Data for crystals of space group P4_2/nmc: locating a given elastic constant C11

This section records a search among 8 crystals of space group P4_2/nmc for one with an elastic constant C11 of 104 GPa, with a tolerance of 5 GPa. Candidates are calculated one after another with r2SCAN+D3(BJ) using the unnamed plane-wave code. Earlier calculations provide the volume per atom of every candidate, as listed in the following table.

```
candidate,volume per atom (Å³)
SiS2,20.78
MgI2,40.17
ZnI2,36.11
HgI2,40.89
SnS2,25.88
CuI2,32.01
SnTe2,36.62
GeS2,22.18
```

Previous work on crystals of space group P4_2/nmc shows that a larger volume per atom usually goes with a lower elastic constant C11. Within crystals of space group P4_2/nmc, this serves as a guide when choosing which candidate to calculate.

1. Beginning with HgI2, the result is 31 GPa.
2. This is too low, so the next candidate has a smaller volume per atom: CuI2, with 32.01 Å³. It gives 38 GPa.
3. That falls short, so the next candidate is GeS2, with a smaller volume per atom of 22.18 Å³. The calculation gives 156 GPa.
4. A linear estimate based on the last two results puts the required volume per atom at about 26.51 Å³. The nearest candidate left is SnS2, with 25.88 Å³, and the calculation gives 106 GPa.

This crystal matches the target within the tolerance and is the one sought.